Screening crystals that contain yttrium by minimum direct gap

The search covers 10 crystals that contain yttrium. The goal is a minimum direct gap of 2.512 eV, within 0.080 eV. Each candidate is calculated in turn with PBEsol in the unnamed code.

Earlier calculations give the mean nearest-neighbour distance for each candidate. They are listed below.

| candidate | structure | mean nearest-neighbour distance (Å) |
|---|---|---|
| YAlCO | P6_3mc | 1.9969 |
| Y2ScAg3O6 | C2/m | 2.0822 |
| Y6AlGaN8 | C2/m | 2.3150 |
| YAl2GaN4 | Pm | 1.9308 |
| YAl2InO6 | Cm | 1.9430 |
| YSc2Ga2N5 | R-3m | 2.2072 |
| YSc3Ga2N6 | P3m1 | 2.2145 |
| YCuO2 | R-3m | 1.9173 |
| Y2ReO5 | P4/n | 2.0307 |
| YTaO4 | P4/nbm | 1.9662 |

In crystals that contain yttrium, mean nearest-neighbour distance and minimum direct gap mostly move in opposite directions, according to earlier results. So a larger mean nearest-neighbour distance points to a smaller minimum direct gap. This guides the choice.

The first calculation, for YTaO4, gives 4.266 eV. The value is too high. So the next pick is YSc2Ga2N5, whose mean nearest-neighbour distance is larger, at 2.2072 Å. It gives 1.514 eV. A straight line through the last two results reaches the target at a mean nearest-neighbour distance near 2.1198 Å. The closest candidate still left is Y2ScAg3O6 (2.0822 Å), which gives 2.491 eV. This crystal meets the target of 2.512 eV. The search stops here.